**Volume per atom needed to reach a target band gap in BeTe (zinc blende)**

We look for the volume per atom at which the band gap of BeTe (zinc blende) equals 2.08 eV, allowing a tolerance of 0.01 eV. The answer comes from calculations with revPBE+D4 in the unnamed plane-wave code. The runs were limited to 20.808, 21.242, 21.254, 21.433, 22.109 and 22.542 Å³, and any answer has to be chosen from among these settings.

The search starts at 22.109 Å³, and the value there is 2.03 eV.

That lies too low. To learn which way the value moves, a second run is made at 21.433 Å³. It gives 1.95 eV.

A straight line through the last two runs reaches the target at about 22.532 Å³. The nearest available setting is 22.542 Å³, which gives 2.08 eV.

This meets the target within the tolerance, and the search stops after three runs.